The aim was to find which of 9 crystals of space group C2/m had a volume per atom of 34.7 Å³, within 1.0 Å³. The volume per atom was calculated with PBE in VASP for one candidate at a time.

The mean atomic mass of each candidate was already known and is listed in the following table.

| candidate | mean atomic mass (u) |
|---|---|
| Sc2Ga2SiO8 | 29.6 |
| Fe4Ni3Pt | 74.3 |
| Li3Al2GaO6 | 20.0 |
| AlGa4N5 | 37.6 |
| Sm2Fe5Co12C | 65.0 |
| K4AgAuSb2 | 88.1 |
| Al2Se3 | 58.2 |
| Na4PdPtAs4 | 69.3 |
| GePbI4 | 131.2 |

In earlier results for crystals of space group C2/m, crystals whose mean atomic mass was higher mostly also had a larger volume per atom. Candidates were chosen with this in mind.

Starting with Na4PdPtAs4, the calculation gave 23.3 Å³. As the value fell short of the target, the next candidate was GePbI4, whose mean atomic mass was higher at 131.2 u. The result was 39.3 Å³. As the value exceeded the target, the next candidate was K4AgAuSb2, whose mean atomic mass was lower at 88.1 u. The result was 35.0 Å³. At 35.0 Å³, the result for K4AgAuSb2 met the target of 34.7 Å³. In total, three runs had been made.